# Screening crystals of three elements for a specified effective hole mass

Which of 13 crystals of three elements has an effective hole mass of 0.499 mₑ, within 0.100 mₑ? The effective hole mass is calculated for one candidate at a time with optB86b-vdW in VASP 6.6.1. The structures used here come from an earlier relaxation with r2SCAN.

Candidates and their minimum direct gap, from prior calculations:

| candidate | structure | minimum direct gap (eV) |
|---|---|---|
| SiSn3O8 | P2/m | 1.52 |
| WPbO4 | P2_13 | 4.46 |
| TiSi3O8 | P2/m | 1.18 |
| LiBiO3 | R-3 | 1.53 |
| ZrHfO4 | R-3m | 3.65 |
| HfSnO4 | R-3m | 2.85 |
| Y3AlN4 | Pm | 1.80 |
| Zn5TeS4 | I-4m2 | 1.16 |
| InAgS2 | I-42d | 0.36 |
| Mg5Te4S | I-4m2 | 2.20 |
| Zr3SiO8 | P2/m | 2.68 |
| Si4Ge5Sn | I-4 | 1.12 |
| HfSiO4 | R-3m | 1.74 |

Among crystals of three elements, a larger minimum direct gap mostly goes with a larger effective hole mass, according to earlier results. The search uses this.

Run 1 is InAgS2. Its effective hole mass is 0.198 mₑ. The value is below the target, so Si4Ge5Sn comes next. Its minimum direct gap, 1.12 eV, is larger, and its result is 0.121 mₑ. The result for Si4Ge5Sn moved away from the target, against the rule of thumb. Minimum direct gap alone does not decide the outcome. The search continues. To bring the value up, SiSn3O8 is taken next, with a larger minimum direct gap of 1.52 eV. It gives 1.590 mₑ. Joining the last two results by a straight line, the target corresponds to a minimum direct gap near 1.22 eV. Next is TiSi3O8, at 1.18 eV, giving 1.595 mₑ. With TiSi3O8, the result went the wrong way, so the minimum direct gap is not all that counts. The search goes on from here. Since the value is above the target, a candidate with a smaller minimum direct gap follows: Zn5TeS4, at 1.16 eV. Result: 0.464 mₑ. This is the crystal sought, and the search ends.